Find the biaxial strain in the (001) plane that brings the volume per atom of YGaN2 (P-4m2) to 14.236 Å³ within 0.020 Å³. Calculations use PBEsol in Quantum ESPRESSO 7.5. Only -3, -2, -1 and 0 % may be used as settings for the runs.

At -1 % the result is 14.352 Å³. The value so far is too high. Since stretching a crystal usually gives it more volume, the next setting to try is -2 %, which gives 14.240 Å³. That is close enough to the target, so we stop here.